The question for this part of the work was which of 10 crystals that contain tin reaches a mean nearest-neighbour distance of 2.51 Å, within 0.03 Å. We answered it with PET-OMat-S calculations in UPET, one candidate after another. Below, each candidate appears with its mean atomic mass, which was available from the outset.

| candidate | structure | mean atomic mass (u) |
|---|---|---|
| Lu5Sn3 | P6_3/mcm | 153.87 |
| Ta4V6SiSn | P-3m1 | 98.02 |
| SiGe2Sn | P-4m2 | 73.01 |
| La2AuPt3Si3Sn | P1 | 126.30 |
| K2SnPbCl6 | P4/mmm | 61.68 |
| MgSnN2 | Ima2 | 42.76 |
| Si8GeSn6C | Cm | 63.85 |
| Ru2SiSn | P-6m2 | 87.23 |
| MnAlCoSn | F-43m | 64.89 |
| Au3PdSn | P3m1 | 163.21 |

For crystals that contain tin, previous results indicate that the mean nearest-neighbour distance tends to be larger where the mean atomic mass is higher, and the choice of the next candidate followed this trend. For Si8GeSn6C, the first candidate, the mean nearest-neighbour distance turned out to be 2.36 Å. As that fell short of the target, Ru2SiSn followed, a crystal with a higher mean atomic mass (87.23 u), and it gave 2.59 Å. Drawing a straight line through the two most recent results points to a mean atomic mass of roughly 79.10 u. Among the candidates left, SiGe2Sn lies closest, at 73.01 u, and its calculation returned 2.52 Å. With this result the sought crystal had been found, and no further candidates were examined.